Which pressure gives LiScF4 (R-3m) a volume per atom of 10.810 Å³? A deviation of up to 0.080 Å³ is accepted. The volume per atom is calculated with PBEsol in SIESTA. The choice of setting is limited to 0, 2.5, 5 and 7.5 GPa.

We start at 0 GPa and get 11.039 Å³. The result is too high, and pressure lowers the volume per atom. So 2.5 GPa is the next setting. It yields 10.657 Å³. Between 0 GPa and 2.5 GPa there is no further setting to try. Their results enclose 10.810 Å³ but lie outside the tolerance. 2.5 GPa comes closest, with 10.657 Å³. Interpolating gives roughly 1.5 GPa.